The question is which biaxial strain in the (001) plane brings the maximum zone-centre phonon frequency without LO shift of Si2Ge3Sn (Imm2) to 318.73 cm⁻¹, within 2.00 cm⁻¹. Calculations with MACE-MPA-0 in MACE answer it. Runs are possible only at -2.4, -1.2, 0, +1.2 and +2.4 %.

The first run, at 0 %, gives 297.44 cm⁻¹. This undershoots the target. A second setting, -1.2 %, tests the direction. The result is 307.08 cm⁻¹.

The linear estimate from the last two runs is about -2.7 %. The closest setting on offer is -2.4 %. The result is 317.34 cm⁻¹. This is close enough to 318.73 cm⁻¹. The search is complete.